This search covers 10 crystals with the cubic perovskite structure that contain bromine. The target is a formation energy of -1.2471 eV/atom, within 0.0200 eV/atom. r2SCAN calculations in GPAW are run for one candidate at a time. Earlier calculations provide one volume per atom per candidate. The table lists these values.

| candidate | volume per atom (Å³) |
|---|---|
| CsCdBr3 | 34.045 |
| KHgBr3 | 34.491 |
| CsHgBr3 | 35.373 |
| CsGeBr3 | 34.224 |
| CsSnBr3 | 39.833 |
| RbHgBr3 | 34.801 |
| KPbBr3 | 41.388 |
| CsCaBr3 | 37.307 |
| CsPbBr3 | 41.934 |
| TlHgBr3 | 33.957 |

The choice of candidates follows a trend seen in earlier results for crystals with the cubic perovskite structure that contain bromine. In these, a larger volume per atom usually comes with a lower formation energy.

1. We start with CsCaBr3. The calculation gives -2.3728 eV/atom.
2. Too low, so we move to a smaller volume per atom. The candidate is TlHgBr3, at 33.957 Å³. The calculation yields -0.7769 eV/atom.
3. A straight line through the last two results puts the target at a volume per atom of about 34.944 Å³. Of the crystals left, RbHgBr3 comes nearest with 34.801 Å³, and it gives -1.2479 eV/atom.

This matches the target of -1.2471 eV/atom within the tolerance. It is the crystal that was sought.